## Strain along [001] under uniaxial stress as a control on the band gap of FeS2 (Pnnm)

The task: find the strain along [001] under uniaxial stress at which FeS2 (Pnnm) has a band gap of 0.83 eV, within 0.01 eV. We calculate with PBE in CP2K 2026.2. We treat the settings as a discrete list: -0.8, 0, +0.8 and +1.6 %. A run at any value outside this list is not possible.

We start with 0 % and obtain 0.88 eV.

That is too high, and one run does not show which way to go, so we try +0.8 %. It gives 0.91 eV.

If we draw a straight line through the last two results, it hits the target near −1.33 %. At −0.8 %, the nearest setting, we obtain 0.84 eV.

This is within the tolerance, so the search stops here.